Task: among 10 films that contain tellurium, find one with an ionisation energy of 4.707 eV (tolerance 0.040 eV). Method: rSCAN, in VASP 6.6.1, one candidate per run. Structures: relaxed with PBEsol before these calculations.

The table lists the band gap of each candidate as obtained in earlier calculations.

| candidate | crystal structure | film | band gap (eV) |
|---|---|---|---|
| Mg4TeS3(11-20) | P3m1 | 6.2 Å | 3.12 |
| InTlTe2(101) | I4/mcm | 10.8 Å | 0.78 |
| Ge2SnTe2Se(11-20) | P3m1 | 8.4 Å | 0.76 |
| Hg3Te2Se(100) | I-4m2 | 6.8 Å | 0.82 |
| Ge5Te3S2(010) | Cm | 8.0 Å | 0.88 |
| CsInTe3(010) | P2_1/c | 19.9 Å | 1.38 |
| Zn2TeS(11-20) | P3m1 | 8.1 Å | 2.46 |
| HgPb3Te3Se(010) | Amm2 | 6.1 Å | 0.68 |
| Sn2PbTe2Se(11-20) | P3m1 | 8.8 Å | 0.79 |
| Pb5Te2Se3(100) | C2/m | 12.7 Å | 1.14 |

In earlier results for films that contain tellurium, the ionisation energy is mostly higher where the band gap is larger. This is used to select among the candidates. First, Mg4TeS3(11-20). Result: 5.968 eV. Too high. Next candidate, smaller in band gap: Hg3Te2Se(100) (0.82 eV), with 5.184 eV. Above the target, so the choice moves to a smaller band gap. HgPb3Te3Se(010) (0.68 eV) gives 4.683 eV. The result matches the target 4.707 eV, so this is the crystal looked for. The search stops after three runs.